### A worked search: minimum direct gap across crystals that contain aluminium

This example shows how to search 8 crystals that contain aluminium for a minimum direct gap of 1.37 eV, to within 0.09 eV, by calculating the minimum direct gap of one candidate at a time with PBEsol in GPAW. A separate method, r2SCAN, was used to relax the crystal structures before these calculations were run.

The table below lists the mean atomic mass of each candidate, which is already known.

\begin{tabular}{lrr}
\hline
candidate & structure & mean atomic mass (u) \\
\hline
BeAl2SiP4 & I-42m & 27 \\
AlCoBi2O6 & R3 & 60 \\
NbAlPb2O6 & Amm2 & 63 \\
YScAlN3 & C2/m & 34 \\
MgAl2C2 & P-3m1 & 20 \\
CaZrAl2O6 & R32 & 28 \\
Al2Ga3Sb5 & C2 & 87 \\
InAlN2 & Pmc2\_1 & 42 \\
\hline
\end{tabular}

Among crystals that contain aluminium, a higher mean atomic mass has mostly gone with a smaller minimum direct gap in earlier results, and this helps us decide what to try next.

First, MgAl2C2: the calculation gives 2.92 eV. Since the value is too high, we look for a higher mean atomic mass. AlCoBi2O6 has 60 u, and its result is 0.74 eV. The last two results define a straight line that reaches the target at a mean atomic mass of about 48 u. InAlN2, with 42 u, is the closest of the remaining crystals, and it gives 1.34 eV. That is within the tolerance. InAlN2 has the required value, 1.34 eV, found in three runs.